Among 13 crystals of four elements, we look for one with a Debye temperature of 300 K, within 10 K. Each candidate is calculated in turn with LDA in GPAW 26.7.0. The candidates and their mean nearest-neighbour distances, as found in earlier calculations, are these:

| candidate | mean nearest-neighbour distance (Å) |
|---|---|
| AlIn2AsP2 (I-4m2) | 2.46 |
| ScZrCo4Si4 (Cmmm) | 2.33 |
| LaLuV2O8 (I-4m2) | 1.79 |
| TiTaCN (P4/mmm) | 2.14 |
| CaTaNO2 (P4/mmm) | 2.13 |
| TaRuWMo (F-43m) | 2.70 |
| TaNbRuW (F-43m) | 2.72 |
| AlGaAsP (I2_12_12_1) | 2.38 |
| AlIn2As2P (Cm) | 2.44 |
| Na4MgZn3As4 (I-42m) | 2.68 |
| La2YAlO6 (R-3) | 2.03 |
| ZnHgSeS (P3m1) | 2.41 |
| Ca2ZrPbO6 (P4/mmm) | 2.20 |

The choice of candidate follows a pattern seen earlier for crystals of four elements. Where the mean nearest-neighbour distance is larger, the Debye temperature is mostly lower.

1. For La2YAlO6, calculated first, the result is 387 K.
2. This is too high, so a crystal with a larger mean nearest-neighbour distance is next: Ca2ZrPbO6, with 2.20 Å. It gives 492 K.
3. The calculation for Ca2ZrPbO6 moved away from the target. The mean nearest-neighbour distance is therefore not the only guide, but the search goes on. To lower the result, we choose Na4MgZn3As4, whose mean nearest-neighbour distance of 2.68 Å is larger. The calculation gives 296 K.

With a value this close to the target of 300 K, this crystal is the answer, found after three runs.